Selecting a crystal by Fermi velocity from a set of crystals of four elements

We want to find, among 15 crystals of four elements, a crystal with a Fermi velocity of 10.6 ×10⁵ m/s, allowing 0.3 ×10⁵ m/s either way. The Fermi velocity is calculated one candidate after another with LAK in VASP. We start from structures that had already been relaxed with r2SCAN.

Each candidate is listed below together with its mean atomic mass, which is known beforehand.

```
candidate  structure  mean atomic mass (u)
InBSbAs         Pmm2                    81
NbVSiC           R3m                    46
TiNbSiC          R3m                    45
InCoAgAu       F-43m                   120
AlCuAgPt        Pmmm                    98
NbMoCN          P3m1                    54
TiWSiC           R3m                    68
InBAsN           R3m                    54
ScNbCS           R3m                    45
InCuAgAu       F-43m                   121
AlWCN           P3m1                    59
CuAgSnBi        P3m1                   125
NbMoSiC          R3m                    57
HfTaSiC          R3m                   100
TiMoSiC          R3m                    46
```

Earlier results for crystals of four elements show that those with a higher mean atomic mass mostly have a higher Fermi velocity, and we use this to guide the choice among the candidates.

We start with TiWSiC, for which the calculation gives 4.0 ×10⁵ m/s.

That falls short, so we pick a candidate with a higher mean atomic mass, namely InCuAgAu (121 u), which yields 14.1 ×10⁵ m/s.

If the last two results are joined by a straight line, the target falls at a mean atomic mass of about 103 u. The remaining candidate closest to this is HfTaSiC, with 100 u, and we find 4.5 ×10⁵ m/s.

A linear estimate from the last two points places the target at a mean atomic mass of roughly 113 u. We therefore take InCoAgAu (120 u), the nearest of those left, and obtain 10.6 ×10⁵ m/s.

This crystal is therefore the one we were looking for.